We look for the share of Ba replaced by Sr that brings the lattice parameter a of Ba2ZrSnO6 (P4/mmm) to 4.2155 Å, allowing a tolerance of 0.0030 Å. The calculations use MACE-MPA-0 in MACE. Since calculations could be done at 0, 25, 50, 75 and 100 % only, the question must be answered among these values.

At 0 %, the starting point, the result is 4.2317 Å. The first run used a setting at the end of the available range, and its result was too high. Only settings on one side therefore remain, and the next to try is 25 %, which gives 4.2156 Å. This lies within the tolerance, so 4.2155 Å counts as reached after two runs in total.